Finding the thickness of a film with (11-20) faces that gives W2SiC (P-6m2) the wanted mean nearest-neighbour distance

Using PBEsol in the unnamed code, I searched for the thickness of a film with (11-20) faces at which the mean nearest-neighbour distance of W2SiC (P-6m2) equals 2.2162 Å, within a tolerance of 0.0030 Å. As it stands, we can compute results at 5.9, 7.4, 8.9 and 10.4 Å and at no other settings.

At 8.9 Å, the first calculation gave 2.2059 Å. The result is too low, but a single run cannot indicate the direction. A second run at 5.9 Å gave 2.1656 Å. Since the last step led away from the target, I went to the other side, to 10.4 Å, obtaining 2.2162 Å. With this result the target is met within the tolerance, after three runs.

Below is a table of all the runs mentioned, kept in their original order.

```
thickness (Å)  mean nearest-neighbour distance (Å)
8.9                                         2.2059
5.9                                         2.1656
10.4                                        2.2162
```